Find, among 10 crystals of space group P-3m1, one with an elastic constant C11 of 286 GPa within 10 GPa. Each candidate is calculated in turn with SevenNet-0 in SevenNet. From earlier calculations, the candidates have the following values of mean nearest-neighbour distance.

| candidate | mean nearest-neighbour distance (Å) |
|---|---|
| Ba2CaHf3O9 | 2.2520 |
| Ni3IrSi2 | 2.3731 |
| Ta2NbC3 | 2.2342 |
| Nb2GeO6 | 2.0854 |
| Hf2GeO6 | 2.0941 |
| Ca2PbCl6 | 2.9074 |
| Zr2MoN3 | 2.2438 |
| Ca2PbBr6 | 3.0947 |
| Nb2CrWN4 | 2.1830 |
| Ca2PbF6 | 2.3903 |

Earlier results for crystals of space group P-3m1 show that a larger mean nearest-neighbour distance mostly goes with a lower elastic constant C11. This guides the choice.

Calculating Ta2NbC3 first yields an elastic constant C11 of 470 GPa. The result is above the target, so we move to a larger mean nearest-neighbour distance and take Ca2PbCl6, at 2.9074 Å. Result: 50 GPa. Since the value is too low, Ni3IrSi2 follows, its mean nearest-neighbour distance being smaller at 2.3731 Å. It yields 286 GPa. This crystal meets the tolerance and ends the search.